Tuning the lattice parameter a of SnS2 (Fd-3m) by share of S replaced by Se

Goal: a lattice parameter a of 10.928 Å for SnS2 (Fd-3m), within 0.020 Å, by choice of share of S replaced by Se. The runs are done with PBE in Quantum ESPRESSO 7.5. The calculations can be set up for the following settings and no others: 0, 25, 62.5, 75 and 100 %.

A first run at 62.5 % returns 10.871 Å. This is too low, and one run does not show which way to go. A second run at 0 % gives 10.560 Å. From the last two runs, a linear estimate gives roughly 74 %. The nearest setting is 75 %, with a result of 10.933 Å. The result lies within the tolerance, and the target of 10.928 Å is met after three runs.